This section records a search among 10 crystals that contain tin for one with a band gap of 3.12 eV, with a tolerance of 0.10 eV. Candidates are calculated one after another with PBE using VASP. The geometries were taken from an earlier relaxation with PBEsol. The search is guided by the mean atomic mass, known for all candidates and given below.

```
candidate,mean atomic mass (u)
BaSnO3 (Imma),60.8
CuAgSn (I4/mmm),96.7
SnPb2TeSe2 (Imm2),136.4
Sn3CO8 (R3m),41.3
SnSiO4 (P2_1),35.1
CuAg2Sn (Pmn2_1),99.5
Hf5CuSn3 (P6_3/mcm),145.8
Co2NiAuSn4 (P2/m),106.0
SnO2 (P3_221),50.2
ZrSnPb2O6 (I4mm),72.0
```

Earlier results for crystals that contain tin show that those with a higher mean atomic mass mostly have a smaller band gap. This trend, which holds for crystals that contain tin, guides the choice of candidates.

The first calculation, for SnO2, yields 1.84 eV. The result is below the target, which points to a crystal with a lower mean atomic mass. SnSiO4, whose mean atomic mass is 35.1 u, gives 3.16 eV. SnSiO4 meets the target with 3.16 eV.